# Controlling the density of Zn3HgS4 (Pm) with the pressure

Runs with PBE+D3 in SIESTA 5.4.2 were used to locate the pressure at which the density of Zn3HgS4 (Pm) equals 5.452 g/cm³ to within 0.020 g/cm³. We can run the calculations at 0, 1.5, 3, 4.5 and 6 GPa and at no other setting.

Starting at 6 GPa, the result is 5.508 g/cm³. So far the value is too high. The next setting follows from the fact that pressure raises the density, which points to 4.5 GPa. Its result is 5.417 g/cm³. Settings 4.5 GPa and 6 GPa are neighbours, and their results enclose 5.452 g/cm³. Neither is close enough. The nearest result is 5.417 g/cm³, from 4.5 GPa. Drawing a straight line between the two, the target would be reached near 5.1 GPa.